Screening crystals of four elements for a target mean nearest-neighbour distance

The mean nearest-neighbour distance of 12 crystals of four elements is to be calculated with PBEsol in Quantum ESPRESSO, one candidate at a time, until one meets 1.906 Å within 0.030 Å. Each candidate's mean atomic mass, already known, appears in the table below.

| candidate | structure | mean atomic mass (u) |
|---|---|---|
| Y2InCu3O6 | C2/m | 48.27 |
| Hf3Ti3Al2Ni | Amm2 | 87.97 |
| ZrCdSeO2 | P4/mmm | 62.92 |
| Cs2SnBr4Cl2 | I4/mmm | 86.12 |
| ZrTi3Si2Ge2 | Pm | 54.53 |
| ZnPb2SeS2 | I-4m2 | 103.81 |
| MnCoNi3Pt3 | P-4m2 | 109.40 |
| YAlInN3 | P3m1 | 45.45 |
| AlInBAs3 | Cm | 62.90 |
| Sr2TiCoO6 | P4/mmm | 37.80 |
| Mg2HfTiO6 | P4mm | 37.10 |
| Zr2HfNbN4 | P-6m2 | 63.73 |

The choice of candidates was guided by earlier results for crystals of four elements, in which a higher mean atomic mass mostly came with a larger mean nearest-neighbour distance.

For the first candidate, MnCoNi3Pt3, the calculation gives 2.553 Å. With the result too high, the search moves to ZrTi3Si2Ge2, whose mean atomic mass of 54.53 u is lower, and obtains 2.543 Å. The value exceeds the target, so the next candidate has a lower mean atomic mass. This is Mg2HfTiO6, with 37.10 u, and it gives 1.922 Å. That places it within the tolerance, and the search concludes after three runs.